At what strain along [001] under uniaxial stress does the uniaxial stress of Al2CoRu (P4/mmm) come to -4.751 GPa, within a tolerance of 0.900 GPa? This is settled by calculations at the MACE-MPA-0 level in MACE 0.3.16. Calculations are, however, available only at -3, -1.5, +1.5 and +3 %, so the answer must be drawn from these settings alone.

At +3 %, the calculation yields 7.268 GPa. -1.5 % is the setting taken next. The reasoning is straightforward: the value is at present too high, and more stretching needs more tensile stress. At -1.5 % the calculation gives -4.864 GPa. The target of -4.751 GPa is thereby met to within the tolerance, and the search stops here. Interpolation indicates that exactly -4.751 GPa lies at about -1.46 %.